Among 11 crystals of space group P6/mmm, we look for one with a volume per atom of 10.061 Å³, to within 0.400 Å³. Calculations use PBEsol in GPAW, one candidate per run.

The mean atomic masses of all candidates are available beforehand and listed here:

```
candidate  mean atomic mass (u)
YPd4B                      87.6
Ag                        107.9
YAl2Ru3                    74.3
VB2                        24.2
CeGa2                      93.2
YNi4B                      55.7
ZrB2                       37.6
CdHg2                     171.2
TaSi2                      79.0
LaOs3Si2                  127.6
YPt4B                     146.7
```

Earlier results for crystals of space group P6/mmm point to a trend. A higher mean atomic mass mostly comes with a larger volume per atom, so we pick candidates accordingly. The calculation for Ag, our first candidate, gives a volume per atom of 16.993 Å³. The last value is too high. A lower mean atomic mass points to VB2, at 24.2 u, which gives 7.719 Å³. Drawing a straight line through the two latest results gives a mean atomic mass of about 45.3 u. We take ZrB2, at 37.6 u the closest of those left, and get 10.049 Å³. This crystal meets the target, and the search ends after three runs.